Which of these 11 crystals of space group P1 has a band gap of 2.832 eV, within 0.200 eV? We find out by running PBEsol in the unnamed plane-wave code on one candidate at a time. We know the mean nearest-neighbour distance of every candidate from earlier calculations. The table shows them.

| candidate | mean nearest-neighbour distance (Å) |
|---|---|
| In4Se5S | 2.553 |
| KNaLi6Pb2O8 | 2.018 |
| Si2GeN4 | 1.747 |
| Si3GeN4O2 | 1.683 |
| ZnCu2GeTeSe3 | 2.409 |
| Ni2PtRuSi2Ge2 | 2.352 |
| Mg2Cd2HgTe2Se3 | 2.635 |
| Mg4SiGeSn2N8 | 1.928 |
| Co3Cu2Ag2Rh | 2.486 |
| Si3GeO8 | 1.633 |
| Ge4Sn2TeSe5 | 2.706 |

Earlier results for crystals of space group P1 show that those with a larger mean nearest-neighbour distance mostly have a smaller band gap. We use that to pick which candidate to try.

Our first calculation, for Ge4Sn2TeSe5, gives a band gap of 0.198 eV. That lands too low. We choose KNaLi6Pb2O8, which has a smaller mean nearest-neighbour distance of 2.018 Å, and get 1.566 eV. The result is below the target, so we go for a smaller mean nearest-neighbour distance. With Si2GeN4, at 1.747 Å, we get 3.654 eV. If we draw a straight line through the last two points, the target sits near a mean nearest-neighbour distance of 1.854 Å. The closest remaining candidate is Mg4SiGeSn2N8, at 1.928 Å, and it gives 2.038 eV. The target is 2.832 eV, and the results plus the guiding rule place the wanted mean nearest-neighbour distance somewhere between 1.747 Å and 1.928 Å. When we check the candidates we have not run yet, none of them has a mean nearest-neighbour distance in that band. The search therefore ends here, with Mg4SiGeSn2N8 closest at 2.038 eV.